Goal: find a crystal among 10 crystals that contain nitrogen with a density of 4.96 g/cm³ ± 0.10 g/cm³. Each candidate gets its own PBEsol run in VASP.

The mean atomic mass is already known for each candidate:

\begin{tabular}{lr}
\hline
candidate & mean atomic mass (u) \\
\hline
Al3Ga4N7 (R3m) & 32.71 \\
Co2IN (P-4m2) & 64.69 \\
Zn3NCl3 (Pm-3m) & 45.21 \\
YSc3Al2N6 (Cm) & 30.15 \\
YAl2GaN4 (Pmmm) & 33.58 \\
In6Sb5N (P31m) & 109.31 \\
Nb2VN3 (P-62m) & 46.46 \\
Li2AgN (P4/mmm) & 33.94 \\
Si3C3N8 (Pm) & 16.60 \\
CaBe2N2 (I4/mcm) & 17.22 \\
\hline
\end{tabular}

For crystals that contain nitrogen, previous results show the density is mostly higher where the mean atomic mass is higher. We use this to pick the next candidate. Co2IN goes first and comes out at 7.05 g/cm³. That's too high, so next is a crystal with a lower mean atomic mass: Al3Ga4N7, at 32.71 u. It gives 4.94 g/cm³. Al3Ga4N7 meets the target of 4.96 g/cm³ with 4.94 g/cm³, after two runs.